Which strain along [110] under uniaxial stress puts the volume per atom of SrSnO3 (I4/mcm) at 13.22 Å³, within 0.01 Å³? Calculations with HSE06 in VASP 6.6.1 settle it. Runs are only available at -3.6, -2.4, -1.2 and 0 %.

First run at -1.2 %, result 13.14 Å³.

The value is too low, and since stretching a crystal usually gives it more volume, the next run uses 0 %. It gives 13.22 Å³.

This is within the tolerance, and the search is done.